### Finding the biaxial strain in the (010) plane at which WMo3Se8 (Imm2) reaches a target mean nearest-neighbour distance

Goal: find the biaxial strain in the (010) plane that gives WMo3Se8 (Imm2) a mean nearest-neighbour distance of 2.574 Å, to within 0.002 Å. Method: GFN1-xTB in tblite 0.8.0. The setting is limited to a fixed set. It can take 0, +1.2, +2.4 and +3.6 %, and nothing in between.

Starting at +1.2 % gives 2.568 Å.

We try +3.6 % next, because the value is too low and stretching a crystal usually moves its atoms apart. The run gives 2.589 Å.

Draw a straight line through the last two points. It hits the target near +1.9 %. The next run is at +2.4 % and gives 2.578 Å.

The neighbours +1.2 % and +2.4 % enclose the target of 2.574 Å. Still, neither result is within the tolerance. The best available setting is +2.4 %, with 2.578 Å. A linear estimate places the target at roughly +1.9 %.